Using r2SCAN in the unnamed code, we calculate the work function of 8 films that contain tin one by one until a value of 4.79 eV, within 0.02 eV, is found.

For each candidate, the mean nearest-neighbour distance from earlier calculations is given in the table below.

```
candidate	crystal structure	film	mean nearest-neighbour distance (Å)
Cu2Sn3(0001)	P6_3/mmc	18.8 Å	2.6344
CaGaSn(10-10)	–	8 Å, Sn at the surface	2.8661
NiPdSn4(101)	P4/mmm	11.0 Å	2.6776
BeSnSb2(110)	I-42d	6.4 Å	2.5063
CoCuSn2(10-10)	P-3m1	3.4 Å	2.5120
Ni3Sn(100)	Pmmn	10.5 Å	2.5259
InAuSn(0001)	R-3m	15.3 Å	2.8502
AuSn4(010)	Ccce	5.9 Å	2.8292
```

The choice of the next candidate follows a tendency seen in earlier results for films that contain tin, where a larger mean nearest-neighbour distance mostly goes with a smaller work function.

Starting with InAuSn(0001), we obtain a work function of 4.27 eV. Because this is too low, the search moves to Cu2Sn3(0001), a crystal with a smaller mean nearest-neighbour distance of 2.6344 Å. Its result is 4.39 eV. With the result below the target, we continue with BeSnSb2(110), whose mean nearest-neighbour distance is smaller at 2.5063 Å. It gives 4.87 eV. A linear estimate from the last two results places the target near a mean nearest-neighbour distance of 2.5276 Å. The closest remaining candidate is Ni3Sn(100) (2.5259 Å), which yields 4.80 eV. This crystal matches the target of 4.79 eV within the tolerance and is the one that was looked for.